Question: which of 11 films that contain aluminium has a surface energy of 2.10 J/m², within 0.09 J/m²? The surface energy is calculated one candidate at a time with PBEsol in SIESTA. Earlier calculations give the mean nearest-neighbour distance of each candidate:

\begin{tabular}{lrrr}
\hline
candidate & crystal structure & film & mean nearest-neighbour distance (Å) \\
\hline
InAlSb2(11-20) & P3m1 & 4.5 Å & 2.684 \\
ScAlN2(110) & P4/mmm & 8.6 Å & 2.075 \\
Al2In(10-10) & CdI2 type & 15.9 Å & 2.843 \\
AlRu(110) & CsCl type & 12.6 Å & 2.574 \\
Zn2Al5(100) & C2/m & 9.4 Å & 2.692 \\
SrAl2Si2(11-20) & P-3m1 & 6.3 Å & 2.620 \\
AlCoCu(110) & half-Heusler & 3.9 Å & 2.375 \\
InAlN2(10-10) & R-3m & 5.4 Å & 1.968 \\
AlCoW(0001) & P3\_112 & 10.7 Å & 2.505 \\
AlCo2Si2(10-10) & P-3m1 & 10.2 Å & 2.269 \\
Al3Ni(11-20) & R-3m & 7.2 Å & 2.483 \\
\hline
\end{tabular}

The choice of candidates follows a trend seen earlier for films that contain aluminium. Those with a larger mean nearest-neighbour distance mostly have a lower surface energy. The first candidate is InAlSb2(11-20). Its surface energy comes out as 0.45 J/m². Too low, so a crystal with a smaller mean nearest-neighbour distance is next: ScAlN2(110) (mean nearest-neighbour distance 2.075 Å). It gives 1.28 J/m². To bring the value up, InAlN2(10-10) is chosen for its smaller mean nearest-neighbour distance (1.968 Å). Result: 2.10 J/m². This crystal meets the target within the tolerance. The search stops here.